The target is a minimum direct gap of 1.68 eV ± 0.07 eV. Among 12 crystals that contain lead, candidates are calculated one by one using PW91 (FLEUR). Structural relaxation was performed with r2SCAN before the property calculations.

The candidates and their known mean atomic mass:

```
candidate          structure  mean atomic mass (u)
BePb2SeS2               P3m1                  94.4
PbTiO3      cubic perovskite                  60.6
PbF2                    Pnma                  81.7
BaSn2PbO6             P4/mmm                  67.8
HfPbSO2               P4/mmm                  89.9
Hf2Pb3O7              I4/mmm                  90.9
SnPbO3      cubic perovskite                  74.8
Pb3SeS2               I4/mmm                 127.4
ZrTiPb2O6              Fm-3m                  64.9
LaTiAlPbO6             F-43m                  51.7
CsPbBr3     cubic perovskite                 116.0
ZrHfPb2O6                R3m                  78.0
```

Among crystals that contain lead, previous calculations indicate that those with a higher mean atomic mass mostly have a smaller minimum direct gap, which is used to select the next candidate. The search starts with PbF2: 4.56 eV. This is above the target, so the next candidate has a higher mean atomic mass: Pb3SeS2, with a mean atomic mass of 127.4 u. It gives 0.38 eV. Assuming a straight line through the last two results, the target lies at a mean atomic mass of about 113.2 u. CsPbBr3 (116.0 u) is closest and yields 1.67 eV. As this result lies within tolerance of the target value, this crystal is the one sought.